Which of 12 crystals of four elements has a formation energy of −0.67 eV/atom, within 0.10 eV/atom? To answer this, PBE calculations in VASP 6.6.1 were run for one candidate at a time. The mean nearest-neighbour distance of each candidate was known from earlier calculations and is listed below.

| candidate | mean nearest-neighbour distance (Å) |
|---|---|
| BaSr2Sn3O9 (Cmmm) | 2.2247 |
| ZrHf2SiO8 (P2) | 1.9254 |
| InCd2Ag4Pd (R-3m) | 2.8512 |
| KAg2SbS4 (I-42m) | 2.5410 |
| Li2ScTaCo4 (R-3m) | 2.4980 |
| Al2CoNi2Pt (P4mm) | 2.4848 |
| ScGaSi2O7 (C2) | 1.7141 |
| Sc8AlGaN10 (R-3m) | 2.2205 |
| ZrSi2GeO8 (P3m1) | 1.6681 |
| Hf2TiSiO8 (Cmm2) | 1.9075 |
| Ba2Sn3PbO9 (P4/mmm) | 2.2482 |
| LaCuNCl (R3m) | 2.0530 |

Earlier data on crystals of four elements linked a larger mean nearest-neighbour distance with a higher formation energy in most cases. This relation, limited to crystals of four elements, directed the search.

1. First, Li2ScTaCo4 was calculated. Its formation energy came out as −0.01 eV/atom.
2. The result lay above the target. The next candidate, Ba2Sn3PbO9, had a smaller mean nearest-neighbour distance (2.2482 Å) and gave −1.91 eV/atom.
3. The last two results, joined by a straight line, pointed to a mean nearest-neighbour distance of about 2.4112 Å. Among the remaining crystals, Al2CoNi2Pt was closest at 2.4848 Å, giving −0.44 eV/atom.

Search outcome: no match after three runs. Expected mean nearest-neighbour distance of the wanted crystal, from the data and the search rule: 2.2482 Å to 2.4848 Å. Untried candidates in that range: none. Closest result: Al2CoNi2Pt, −0.44 eV/atom.